To find the pressure that gives Mn3Sn (P6_3/mmc) a density of 9.049 g/cm³ within 0.020 g/cm³, I ran PBEsol calculations in the unnamed plane-wave code. Runs are possible only at 0, 2, 4 and 6 GPa.

At 0 GPa, the first run gives 8.887 g/cm³. The value so far is too low. Since pressure raises the density, the next run was 2 GPa, which gave 8.989 g/cm³. The last two runs give a linear estimate of about 3.2 GPa. The next run is at 4 GPa, the nearest setting, and gives 9.086 g/cm³. There is no setting that meets 9.049 g/cm³ within the tolerance. The results for the neighbouring settings 2 GPa and 4 GPa lie on either side of it, and neither is close enough. 4 GPa is the closer one, at 9.086 g/cm³. Joining the two results with a straight line gives about 3.2 GPa for the target.